Searching crystals of space group I4/mmm that contain oxygen for a crystal with a target minimum direct gap

I wanted to find which of 9 crystals of space group I4/mmm that contain oxygen has a minimum direct gap of 0.94 eV, within 0.07 eV, calculating the minimum direct gap for one candidate at a time with PBEsol in VASP.

I start from the volume per atom of the candidates, which earlier calculations have already determined. The values are listed below.

| candidate | volume per atom (Å³) |
|---|---|
| Ca2PbO4 | 15.1 |
| Mg4Sb2O | 19.1 |
| Ba4As2O | 32.5 |
| Sr2TiO4 | 13.4 |
| Li2La2Ti3O10 | 11.4 |
| Ba4Sb2O | 35.7 |
| Sr8Sb4H2O | 28.1 |
| Sr2SiO4 | 11.9 |
| Ba3NiO4 | 16.7 |

Among crystals of space group I4/mmm that contain oxygen, earlier results indicate that a larger volume per atom usually comes with a smaller minimum direct gap. This tells me which candidate to try. Starting candidate: Ba4Sb2O, result 0.50 eV. Since the value falls short of the target, I took Ba4As2O, whose volume per atom is smaller at 32.5 Å³. The result was 0.54 eV. To bring the value up, I picked Sr8Sb4H2O, with a smaller volume per atom (28.1 Å³), and got 0.94 eV. With this result inside the tolerance, I have found the crystal, after three runs.